# Target formation energy among crystals of space group Fmmm

The question is which of 12 crystals of space group Fmmm reaches a formation energy of −0.232 eV/atom, within 0.020 eV/atom. I compute the candidates one by one with PBE in VASP 6.6.1. The mean atomic mass of each candidate is already known and is listed below.

```
candidate    mean atomic mass (u)
NbMo4                        95.3
Ho2Mn5C4                     59.3
FeSb2                        99.8
CrRh3Sn2Pb3                 135.5
Al2TeSe                      65.1
Tm2Ni5B4                     61.3
SmCd2Co4                     87.3
Ti2W3                       129.5
Ba2CrCuF8                    45.2
Tb3Ni8B6                     59.5
Fe2Ru                        70.9
VMo4                         86.9
```

My choice was guided by earlier results for crystals of space group Fmmm. In these, a higher mean atomic mass mostly comes with a higher formation energy.

I start with Fe2Ru, whose formation energy comes out at 0.175 eV/atom. Too high, so next comes Ho2Mn5C4 with a lower mean atomic mass of 59.3 u, giving −0.221 eV/atom. So this crystal is the one I was looking for, found after two runs.